# Search over strain along [100] under uniaxial stress for a given transverse strain of ZnCdO2 (P-4m2)

Aim: find the strain along [100] under uniaxial stress at which the transverse strain of ZnCdO2 (P-4m2) reaches -0.4 %, within 0.1 %. Calculations with PBE in Quantum ESPRESSO 7.5 answer this. Runs are possible only at -1.5, -0.75, +0.75 and +1.5 %.

The first run, at -0.75 %, gives 0.3 %.

Result so far: too high. From physics, a crystal that is stretched in one direction usually shrinks across it. The search therefore continues with +0.75 %, which gives -0.3 %.

This is close enough. The search stops.